The candidates are 14 crystals that contain oxygen, and the target is a band gap of 2.93 eV, within 0.10 eV. Calculations with PBE in Quantum ESPRESSO 7.5 treat them one at a time. For each candidate, the formation energy is known from earlier calculations and appears in the following table.

```
candidate   structure  formation energy (eV/atom)
ScGaCu2O4        P312                     −1.8076
LiHf2BiO6      P4/mmm                     −2.5211
Li4MnCuO4        P2/m                     −1.4994
LuMnCoO4          R3m                     −2.1050
VAlCu4O8         P2/m                     −1.2858
CaSnO3         I4/mcm                     −2.1170
Be3CdO4          Amm2                     −2.0546
Sr3NbRu2O9       Cmmm                     −2.1943
W3MoO12          Pmmm                     −2.0520
ZrTiO4         P4/nbm                     −3.1997
YNbO4            Imm2                     −3.0621
BaSrZrTiO6         Pm                     −3.1817
Hf2TiNbO8        C2/m                     −3.1037
Mg2ZnCdO4        Imm2                     −1.8359
```

Within crystals that contain oxygen, those with a higher formation energy have mostly shown a smaller band gap in earlier results, and the selection follows this rule.

The first candidate is VAlCu4O8, with a band gap of 0.00 eV.

The value is too low, which points to a lower formation energy. The next candidate, LiHf2BiO6 at −2.5211 eV/atom, gives 1.93 eV.

Joining the last two points by a straight line gives about −3.1612 eV/atom as the formation energy for the target. Among those left, BaSrZrTiO6 at −3.1817 eV/atom is nearest, with a result of 2.34 eV.

With the result below the target, the search moves to a lower formation energy and takes ZrTiO4 (−3.1997 eV/atom), which gives 2.91 eV.

With this result the crystal sought is found, and no further candidates are examined.